The objective is to find, among 10 films that contain tantalum, a crystal whose electron affinity is 3.49 eV within 0.10 eV. Each candidate is calculated separately with PBEsol in VASP 6.6.1.

Values of the band gap from earlier calculations are available for all candidates and are tabulated below.

| candidate | crystal structure | film | band gap (eV) |
|---|---|---|---|
| LiTaO3(100) | Cmcm | 13.2 Å | 3.67 |
| BaTaSbO6(11-20) | P312 | 10.7 Å | 2.52 |
| Ba2YTaO6(110) | Fm-3m | 11.9 Å | 2.47 |
| LaTaO4(110) | Cmc2_1 | 11.4 Å | 3.94 |
| TaAgS3(001) | Pnma | 18.4 Å | 0.39 |
| Ba2LaTaO6(010) | C2/m | 6.1 Å | 2.27 |
| TaCrO4(100) | Pmn2_1 | 6.1 Å | 0.38 |
| TaVCdO6(010) | Cm | 5.5 Å | 2.00 |
| TaNO(110) | C2/m | 7.4 Å | 2.39 |
| Ta3N5(001) | Cmcm | 10.2 Å | 1.16 |

Within films that contain tantalum, earlier results show a smaller electron affinity for most of those with a larger band gap. This serves as a guide in choosing among the candidates. A first calculation, for Ba2YTaO6(110), gives 2.77 eV. The result lies below the target, so TaVCdO6(010) is taken next because of its smaller band gap of 2.00 eV. It gives 5.27 eV. Since the result exceeds the target, the next candidate should have a larger band gap. This is TaNO(110) (2.39 eV), which gives 4.11 eV. Outcome: the target of 3.49 eV was not reached. Taken together with the guiding rule, the results so far place the wanted band gap between 2.39 eV and 2.47 eV. No candidate not yet tried has a value in that interval, and the search has accordingly been stopped. The closest value obtained was 4.11 eV, for TaNO(110).